Searching crystals that contain arsenic for a wanted value of band gap

The target was a band gap of 0.7 eV, with a tolerance of 0.1 eV, and the candidates were 10 crystals that contain arsenic. Each run used PBE in FLEUR and covered a single candidate. Before these calculations, the crystal structures had been relaxed with PBEsol.

The known mean atomic mass of each candidate is given below.

```
candidate       structure  mean atomic mass (u)
Ca3In2As4            Pnnm                    72
Ga2AsP                R3m                    61
NaSr2AsCl2          P-6m2                    57
Mg6As3P              R-3m                    40
Ga4InSb3As2         I-4m2                    91
YAlAsP                R3m                    55
In3AsP2             I-4m2                    80
GaInAsN               R3m                    68
ZnCuAs       half-Heusler                    68
In4SbAs3             P3m1                   101
```

Earlier data on crystals that contain arsenic showed a higher mean atomic mass mostly paired with a smaller band gap. The next candidate was chosen with this in mind. Starting with In3AsP2, we found a band gap of 0.3 eV. The last value fell short of the target, so ZnCuAs, with its lower mean atomic mass of 68 u, was calculated next, giving 0.0 eV. Contrary to the rule of thumb, the value for ZnCuAs lay further from the target, which showed that mean atomic mass alone did not decide the outcome. We continued. Since the value was below the target, the search moved to a lower mean atomic mass with Mg6As3P, at 40 u, which gave 0.7 eV. The result was within the tolerance of the target, which identified this crystal as the one sought.